**Screening point defects in crystals that contain oxygen for a crystal with a given defect formation energy**

Target: a defect formation energy of 7.64 eV, with a tolerance of 0.30 eV. Candidates: 9 point defects in crystals that contain oxygen. Each is calculated in turn with SevenNet-0+D3(BJ) in SevenNet.

Earlier calculations give the following values of outward shift of the neighbours for the candidates:

| candidate | crystal structure | defect | mean outward shift of neighbours (Å) |
|---|---|---|---|
| KClO3 | R3m | Cl vacancy, cell of 44 atoms | -0.49 |
| Li2TaPO6 | R3 | O vacancy (next to 1 P), cell of 39 atoms | -0.56 |
| Ba3SrTa2O9 | P-3m1 | Ta vacancy, cell of 29 atoms | -0.01 |
| ZrHfGe2O8 | I-4 | O vacancy (site 1 of 2), cell of 23 atoms | -0.39 |
| AlInO3 | R32 | Al vacancy, cell of 39 atoms | 0.23 |
| Zn2AlGa3O8 | R-3m | Zn vacancy, cell of 27 atoms | 0.08 |
| Ti3N2O3 | Cmcm | O vacancy (3-fold site), cell of 47 atoms | 0.22 |
| PbTiO3 | P4mm | Pb-on-Ti antisite, cell of 30 atoms | 0.14 |
| Zr3HfO8 | Amm2 | O vacancy (site 3 of 6), cell of 23 atoms | -0.03 |

We choose candidates with one rule in mind: in earlier results for point defects in crystals that contain oxygen, those with a larger outward shift of the neighbours mostly had a higher defect formation energy.

The first candidate is the Zn vacancy in Zn2AlGa3O8, with a defect formation energy of 6.45 eV. The result is below the target, which points to a crystal with a larger outward shift of the neighbours. For the Pb-on-Ti antisite in PbTiO3, with an outward shift of the neighbours of 0.14 Å, the value obtained is 7.67 eV. With 7.67 eV, the Pb-on-Ti antisite in PbTiO3 is close enough to 7.64 eV, and the search ends after two runs.